Calculations with PBEsol in VASP 6.6.1 were used to find at which share of Zn replaced by Hg the lattice parameter b of MgZn3Cd2O6 (Cm) came to 3.4567 Å, within 0.0100 Å. Only 0, 33.3, 66.7 and 100 % were available as settings for the runs.

The first run, at 0 %, gave 3.3356 Å.

Starting from an extreme setting gave a value that was too low. With every remaining setting on one side, 66.7 % was tried next, and the result was 3.4520 Å.

That value was close enough to 3.4567 Å, and the search stopped there, having taken two runs.